Among 13 sheets that contain phosphorus, I look for one whose energy above the bulk is 0.436 J/m² within 0.010 J/m². Each candidate gets its own rev-vdW-DF2 calculation in VASP.

I list below the known layer spacing of the candidates, as obtained in earlier calculations.

```
candidate,form,layer spacing (Å)
CrPI,2 layers,6.137
Fe2PCl,3 layers,5.696
CoAs2PCl2,2 layers,6.641
AsPO4,2 layers,4.119
FeCoP2S6,2 layers,6.276
FeCoPI,3 layers,5.347
MnGeP2Se6,2 layers,6.718
GeSnPI,2 layers,12.222
ZnPS3,2 layers,6.446
CdPTe3,2 layers,6.944
SnPS3,2 layers,6.408
TaInPI,2 layers,9.841
MnPS3,2 layers,6.431
```

The choice follows what earlier results show for sheets that contain phosphorus, namely that the energy above the bulk tends to fall as the layer spacing rises.

1. First I calculate MnGeP2Se6 and get 0.279 J/m².
2. Since this falls short, the next candidate should have a smaller layer spacing. I choose FeCoPI, at 5.347 Å, and get 0.624 J/m².
3. The straight line through the last two results crosses the target at a layer spacing near 6.094 Å. The nearest candidate still open is CrPI, with 6.137 Å, and its result is 0.440 J/m².

With this crystal the search is complete after three runs.